A screen of crystals of space group Cc for a given refractive index

We search among 9 crystals of space group Cc for one with a refractive index of 2.13. A difference of 0.02 is allowed. Each candidate is calculated in turn with r2SCAN in the unnamed plane-wave code. For each candidate, earlier calculations provide the minimum direct gap. The following table collects them.

| candidate | minimum direct gap (eV) |
|---|---|
| Ga2TeSeS | 2.4 |
| Ca2MgSe3 | 3.6 |
| Ge2SiN4 | 3.3 |
| BeCd2Se3 | 1.8 |
| Ca2MgS3 | 4.1 |
| Ca2MgTe3 | 3.3 |
| Ga2S3 | 2.3 |
| MgCd2Se3 | 1.7 |
| TiGeN2O | 3.1 |

For crystals of space group Cc, earlier results link minimum direct gap and refractive index. Where the minimum direct gap is larger, the refractive index is mostly lower. This helps us pick candidates.

We start with Ca2MgSe3. The result is 1.97. Too low. We need a smaller minimum direct gap, so we take TiGeN2O (3.1 eV). It gives 2.14. The result is close enough to 2.13, and the search stops here.